Here, 10 crystals that contain fluorine are candidates, and the task is to find one whose longitudinal speed of sound is 4.014 km/s, within 0.100 km/s. Longitudinal speed of sound is calculated for each in turn with PBEsol in the unnamed plane-wave code. From earlier calculations, the volume per atom is known for every candidate:

| candidate | volume per atom (Å³) |
|---|---|
| Sr2ClF3 (R3m) | 19.581 |
| NaMgF3 (Cmcm) | 11.112 |
| Fe2TeSO8F2 (C2) | 12.914 |
| CaMgBiF (P4/nmm) | 21.937 |
| ZnTlF3 (cubic perovskite) | 13.935 |
| Ba4ClF7 (Pm) | 20.191 |
| KMnF3 (cubic perovskite) | 14.437 |
| Cs2LiGaH4F2 (C2/m) | 15.841 |
| CsRb3F4 (Pm-3m) | 23.306 |
| Ca2Cl3F (Pmn2_1) | 20.698 |

Guiding the choice here is a trend from earlier results for crystals that contain fluorine, in which a larger volume per atom mostly comes with a lower longitudinal speed of sound.

First, Ba4ClF7 is calculated, giving 2.917 km/s.

Cs2LiGaH4F2 follows, as its volume per atom of 15.841 Å³ is smaller and the last result was too low. The result is 3.149 km/s.

Too low. Next comes Fe2TeSO8F2, whose volume per atom is smaller at 12.914 Å³, and it gives 4.617 km/s.

The last two results, joined by a straight line, suggest a volume per atom near 14.116 Å³. Next is ZnTlF3 (13.935 Å³), the closest remaining, with 4.029 km/s.

This matches the target of 4.014 km/s within the tolerance, and after four runs the crystal sought has been found.